Goal: find the pressure that gives RbCl (rock salt) a Poisson's ratio of 0.315, to within 0.003. Each run is a PET-OMAD-S calculation in UPET. The available settings are 0, 0.5, 1 and 2 GPa. No other settings can be run.

The first run, at 0 GPa, gives 0.280. The first run used an end setting and gave a value that was too low. Only settings on one side remain. The next is 1 GPa, which gives 0.316. The value is close enough. The search ends after two runs.